For SrSn2PbO6 (I-42m), I searched for the strain along [110] under uniaxial stress that sets its mean nearest-neighbour distance to 2.1839 Å, within 0.0005 Å, using SevenNet-0 in SevenNet 0.13.0. The settings available to me were limited to -1.5, -1, -0.5 and 0 %.

I began with 0 %, which gives 2.1951 Å. So far the value was too high. It is well established that stretching a crystal usually moves its atoms apart, so the next setting to try was -0.5 %, and it gave 2.1914 Å. Drawing a straight line through the last two results, I expect the target near -1.51 %. I ran the closest available setting, -1.5 %, and got 2.1842 Å. That result lies within the tolerance, so three runs were all it took.